Finding the biaxial strain in the (0001) plane for a target in-plane stress in MnPdBiSb (P3m1)

At which biaxial strain in the (0001) plane does the in-plane stress of MnPdBiSb (P3m1) come to 0.591 GPa? The answer is found by calculations with PBEsol in VASP. A deviation of up to 0.100 GPa is accepted. Only the settings -1.5, -0.75, +0.75 and +1.5 % are available for runs.

The search starts at -1.5 %. The result is -1.159 GPa. The current value is too low. It is known that more stretching needs more tensile stress. The search therefore moves to +0.75 %, which gives 0.604 GPa. The result matches the target of 0.591 GPa within the tolerance. No further runs are needed. An interpolation between the runs puts the exact value of 0.591 GPa at about +0.733 %.